## Locating the wanted net spin moment per atom among crystals of space group I4_1md

Among 10 crystals of space group I4_1md, the workflow seeks one with a net spin moment per atom within 0.04 μB of 0.45 μB, calculating the net spin moment per atom with PBE in VASP 6.6.1 for one candidate at a time. The table lists the mean nearest-neighbour distance for each candidate, taken from earlier calculations.

\begin{tabular}{lr}
\hline
candidate & mean nearest-neighbour distance (Å) \\
\hline
MnMoB2 & 2.0364 \\
SmAlGe & 2.7397 \\
TiNbO4 & 2.0019 \\
TiSiN & 1.9537 \\
TiTaO4 & 2.0025 \\
FeMoB2 & 2.0297 \\
NdAlSi & 2.6926 \\
VCrO4 & 1.8737 \\
VSnO4 & 1.9611 \\
PrAlSn & 2.8854 \\
\hline
\end{tabular}

The choice is guided by earlier results for crystals of space group I4_1md: a larger mean nearest-neighbour distance there mostly comes with a larger net spin moment per atom.

1. The search starts with NdAlSi, whose net spin moment per atom comes out as 1.14 μB.
2. This is too high, so the next candidate has a smaller mean nearest-neighbour distance: MnMoB2, with 2.0364 Å. It gives 0.45 μB.

This crystal is the match, found after two runs.